**Which share of Ni replaced by Cu sets the volume per atom of LaNi5 (P6/mmm) to a given value**

The aim is the share of Ni replaced by Cu at which LaNi5 (P6/mmm) has a volume per atom of 13.98 Å³ (tolerance 0.10 Å³). Runs were done with PBEsol in GPAW 26.7.0. There are no runs outside 0, 40, 60, 80 and 100 %, so intermediate settings cannot be checked.

First run, at 0 %: 13.71 Å³. Too low at the extreme setting means the remaining settings are all on one side. The next run uses 40 % and returns 14.23 Å³. The target of 13.98 Å³ falls between the results for 0 % and 40 %, which are adjacent settings, and both miss it by more than the tolerance. Best available: 40 %, giving 14.23 Å³. A straight line between the two reaches the target near 21 %.